Ge2SeS (Pmc2_1): matching a target minimum direct gap by varying the number of layers

The task was to set the number of layers so that Ge2SeS (Pmc2_1) had a minimum direct gap of 0.91 eV, within 0.02 eV. Calculations with LDA in SIESTA answered it. A prior relaxation with rVV10 supplied the crystal structures. The available settings were 1, 2, 3 and 4 layers. No others could be used.

We started at 2 layers. The result was 1.24 eV. That was too high. One run did not show which way to go, so we tried 1 layer. It gave 1.40 eV. The result moved away from the target. A run at 3 layers, on the other side, gave 1.06 eV. Still short of the target, but in the right direction. We continued to 4 layers, which gave 0.91 eV. This was within the tolerance. The search stopped.